## Screening crystals that contain copper for a target mean nearest-neighbour distance

Among 16 crystals that contain copper, which reaches a mean nearest-neighbour distance of 2.5604 Å to within 0.0100 Å? VASP calculations with optB86b-vdW, one candidate at a time, will tell.

The mean atomic mass of each candidate is already known:

| candidate | structure | mean atomic mass (u) |
|---|---|---|
| AlCoCuW | P4mm | 83 |
| LaNiCu4 | Cmmm | 75 |
| NiCu | P4/mmm | 61 |
| TiNbCu2 | Pmm2 | 67 |
| AlNiCu2 | P4/mmm | 53 |
| ZnGaCu2 | P4/mmm | 66 |
| AlCuSn | Ima2 | 70 |
| Hf2Cu | I4/mmm | 140 |
| ScCu2 | I4/mmm | 57 |
| Cu2ZnSnS4 | P-42m | 55 |
| CoCuSn8 | C222 | 107 |
| Nb2Cu3Ag | P3m1 | 81 |
| AlGaCu | half-Heusler | 53 |
| CdCuO2 | R3m | 52 |
| Ta2Cu3Ag | P3m1 | 110 |
| Al2CuRh3 | P4/mmm | 71 |

The mean atomic mass serves as a guide here, since earlier results for crystals that contain copper show that a higher mean atomic mass mostly comes with a larger mean nearest-neighbour distance.

First run: AlNiCu2, giving 2.5156 Å. The value falls short of the target, so the next candidate has a higher mean atomic mass. NiCu, at 61 u, gives 2.4863 Å. NiCu gives a result further from the target than its mean atomic mass would suggest. The mean atomic mass is not all that counts, and the search goes on. Since that is too low, Al2CuRh3, with a higher mean atomic mass of 71 u, is next. Result: 2.5514 Å. It meets the target 2.5604 Å, and the search ends with this crystal.